The mean nearest-neighbour distance of Al7Ni5Pt2 (P2/m) should come to 2.499 Å, within 0.001 Å. I searched for the share of Ni replaced by Co that does this, using BEEF-vdW in VASP 6.6.1. We can only run it at 0, 20, 80 and 100 %.

I started at 0 %. That gave 2.526 Å. My first run was at an end of the range. The value came out too high. That leaves settings on one side only, so I moved to 20 %. It gives 2.520 Å. That went the right way, but not far enough. Next was 100 %, further on. It gave 2.499 Å. This lies within the tolerance of the target. The search took three runs.